# Pressure required for a target mean nearest-neighbour distance in LuZrAu3Pt (Cm)

The aim is the pressure at which LuZrAu3Pt (Cm) has a mean nearest-neighbour distance of 2.825 Å, within 0.003 Å. Runs with PET-MAD-S 1.6 in UPET 0.3.1 are used to find it. Runs are available only at 0, 4, 8 and 16 GPa.

The run at 0 GPa comes first and gives 2.843 Å. So far the value was too high. The next setting, 8 GPa, lies on the side indicated by the fact that pressure usually brings the atoms closer together. Its result was 2.808 Å. By a straight line through the two latest values, the target lies at about 4.1 GPa. At 4 GPa, the nearest setting, the result is 2.826 Å. This lies within the tolerance of the target, so the search ends.